**The biaxial strain in the (0001) plane at which GaAlAs2 (P3m1) reaches a chosen band gap**

At which biaxial strain in the (0001) plane does GaAlAs2 (P3m1) have a band gap of 1.0 eV, within 0.1 eV? To find out, we run G0W0@PBEsol calculations in VASP 6.6.1 at several settings. The geometries were taken from an earlier relaxation with r2SCAN, a method different from the one used here. Here the available settings are 0, +1.2, +2.4 and +3.6 %, and results exist for no others.

At 0 %, the first run gives a value of 1.7 eV. We started at one end of the available settings, and the value there is too high. Only the settings on the opposite side can help, so the next run uses +1.2 % and yields 1.5 eV. A straight line through the last two runs reaches the target at about +4.2 %. The nearest available setting is +3.6 %, which gives 1.0 eV. Since this lies within the tolerance of the target value, we stop here, having made three runs in total.